# Search for the shear strain between [0001] and [1-100] that gives GaN (wurtzite) the wanted minimum direct gap

Here the question is at what shear strain between [0001] and [1-100] the minimum direct gap of GaN (wurtzite) comes to 3.19 eV within 0.01 eV, and it is answered by HSE06 calculations run in VASP 6.6.1. Prior to computing the properties, each structure was relaxed with r2SCAN. Only the settings 0, +1.5, +3 and +4.5 % were accessible in the calculations.

A value of 3.07 eV is obtained in the first run, at +4.5 %. Here the opening run sat at a limit of the range and came out too low. The search therefore turns to the remaining side, where +3 % gives 3.12 eV. A linear estimate from the last two points puts the target near +0.9 %, so the next run is at +1.5 %, the closest available setting. It yields 3.16 eV. From a straight line through the two most recent results, the target should be met at roughly +0.4 %. At 0 %, the nearest available setting, the result is 3.19 eV. Since this is within the tolerance, no further runs are needed, and the search is complete after four runs.